The target is a density of 5.3 g/cm³, within 0.1 g/cm³. The candidates are 11 crystals that contain selenium. One candidate at a time is calculated with PBEsol in Quantum ESPRESSO 7.5.

The candidates and their known mean atomic masses are listed below.

| candidate | structure | mean atomic mass (u) |
|---|---|---|
| VCu3Se2S2 | Cmm2 | 58.0 |
| Zn4Se3S | P-4m2 | 66.3 |
| Zn4TeSe2S | Pm | 72.4 |
| Hg2SeS | R3m | 128.1 |
| Zr3HfSe8 | P-43m | 90.3 |
| SrGa2Se4 | Cccm | 77.6 |
| Ta2NbVSe8 | Pmmm | 94.8 |
| ZnCd2Te2Se | Imm2 | 104.1 |
| Ge5Te2Se2S | Cm | 80.8 |
| Cd2SeO | R-3m | 79.9 |
| ZnCu2PbSe4 | I-4 | 89.4 |

Among crystals that contain selenium, a higher mean atomic mass mostly goes with a higher density. This rule comes from earlier results. It is used to pick the next candidate.

1. Candidate one is ZnCd2Te2Se. The calculated value is 5.7 g/cm³.
2. The value is too high. The search moves to a lower mean atomic mass. For Ta2NbVSe8, with 94.8 u, the result is 7.1 g/cm³.
3. The calculation for Ta2NbVSe8 did not bring the target closer. Clearly the mean atomic mass does not decide alone. The search continues. Since the value is too high, the next crystal needs a lower mean atomic mass. VCu3Se2S2 has a mean atomic mass of 58.0 u. Its calculated value is 4.9 g/cm³.
4. The linear estimate from the last two results is a mean atomic mass of roughly 64.7 u. Zn4Se3S, with 66.3 u, is the closest of those left, and its result is 5.1 g/cm³.
5. The last two results, joined by a straight line, suggest a mean atomic mass of about 74.6 u. Among those left, Zn4TeSe2S (72.4 u) is closest, and it gives 5.3 g/cm³.

This is the crystal sought. The search stops after five runs.